We have 14 crystals of 5 elements and want one with a volume per atom of 17.289 Å³, give or take 0.700 Å³. Each candidate gets its own r2SCAN+D3(BJ) calculation in the unnamed code.

The search can draw on the mean atomic mass, known for all candidates and listed below.

```json
[
  {"candidate": "TiVW2Te3S5", "structure": "Cm", "mean atomic mass (u)": 84},
  {"candidate": "ZnH10C10Br4N2", "structure": "P2_1/c", "mean atomic mass (u)": 20},
  {"candidate": "ZrHf2WSe3S5", "structure": "Pm", "mean atomic mass (u)": 86},
  {"candidate": "HgH4C3NF2", "structure": "P-1", "mean atomic mass (u)": 27},
  {"candidate": "CuH12C4N20Cl2", "structure": "P4nc", "mean atomic mass (u)": 12},
  {"candidate": "Zr2HfTe2Se2S2", "structure": "C2", "mean atomic mass (u)": 93},
  {"candidate": "NaSr2LaTi4O12", "structure": "P-42m", "mean atomic mass (u)": 36},
  {"candidate": "AlGa2In3Se3S3", "structure": "Cm", "mean atomic mass (u)": 70},
  {"candidate": "H3C8NOF2", "structure": "P2_1/c", "mean atomic mass (u)": 11},
  {"candidate": "ScAlCuAgS4", "structure": "I-4", "mean atomic mass (u)": 46},
  {"candidate": "BaSrZn2S2O2", "structure": "Amm2", "mean atomic mass (u)": 56},
  {"candidate": "Zn3Hg3TeSe3S2", "structure": "P31m", "mean atomic mass (u)": 102},
  {"candidate": "Sb2As2Te3Se2S", "structure": "C2/m", "mean atomic mass (u)": 97},
  {"candidate": "Au2C2SN2O", "structure": "Pm", "mean atomic mass (u)": 62}
]
```

Earlier results for crystals of 5 elements show that those with a higher mean atomic mass mostly have a larger volume per atom as well. This trend guides the choice of candidates.

For HgH4C3NF2, the first candidate, the calculation returns 9.830 Å³. Too low. We turn to Au2C2SN2O, whose mean atomic mass is higher at 62 u, and obtain 17.580 Å³. This crystal fits the target, and the search finishes after two runs.